At what strain along [001] under uniaxial stress does the mean nearest-neighbour distance of LaLuAl2O6 (I-42m) come to 2.0125 Å? A result within 0.0008 Å is accepted, and each run is made with PBE in VASP. Only a limited set of settings is available for the calculations, namely 0, +1.2, +2.4 and +3.6 %.

A first run is made at 0 %, and a value of 2.0021 Å is obtained. The next setting is fixed by the observation that stretching a crystal usually moves its atoms apart. As the present value is too low, the run is made at +1.2 %. It gives 2.0109 Å.

The change was in the right direction but too small. A run at +2.4 %, further along, yields 2.0149 Å. The search is ended without success. Although 2.0125 Å is bracketed by the results for +1.2 % and +2.4 %, both lie outside the tolerance. The best available setting is +1.2 %, with 2.0109 Å, while interpolation suggests that the target would be reached at about +1.7 %.